At which pressure does the change in volume per atom of ScNiSb (half-Heusler) come to −7.1 %? The tolerance is 0.2 %. To answer this, I ran PBEsol calculations in VASP 6.6.1. The set of possible settings is 2.5, 5, 7.5 and 10 GPa, and no others can be run.

The first calculation is at 7.5 GPa. The result is −5.6 %.

The first result is too high. It is not yet clear which way to go. To find out, a run at 10 GPa follows. It gives −7.1 %.

This result is within the tolerance of the target. The search ends here.